We looked for the strain along [001] under uniaxial stress at which Pd2TeSeS2 (Pc) has a minimum direct gap of 1.119 eV, to within 0.007 eV, using r2SCAN in VASP 6.6.1. Runs were only possible at 0, +1.2, +2.4 and +3.6 %.

A first run was made at +3.6 % and gave 1.159 eV. After the first run at the end of the range gave too high a value, the only settings left were on one side of it. We ran +2.4 % next. The result was 1.116 eV. This was within the tolerance, so the search ended after two runs.